Density of AuBr (I4_1/amd) as a function of pressure

This section finds the pressure giving AuBr (I4_1/amd) a density of 8.802 g/cm³, within 0.100 g/cm³, using PBE calculations in GPAW. The data set contains runs at 0, 2, 4 and 6 GPa and at no other settings.

The search starts at 0 GPa, which gives 7.046 g/cm³. 4 GPa is chosen next. The value so far is too low, and pressure raises the density. The run with 4 GPa gives 8.849 g/cm³. This is within the tolerance, and the search ends. The interpolated setting for exactly 8.802 g/cm³ is about 3.90 GPa.